For GaN (zinc blende), we search for the thickness of a film with (110) faces that gives a mean nearest-neighbour distance of 1.934 Å within 0.001 Å, using PET-OMat-S in UPET. The data set contains runs at 6.4, 7.9, 9.5 and 11.1 Å only.

Starting at 9.5 Å, the calculation gives 1.926 Å. The value lies below the target. A single run cannot tell the direction, so we try 11.1 Å next and obtain 1.934 Å. The result is close enough to the target, and no further run is needed.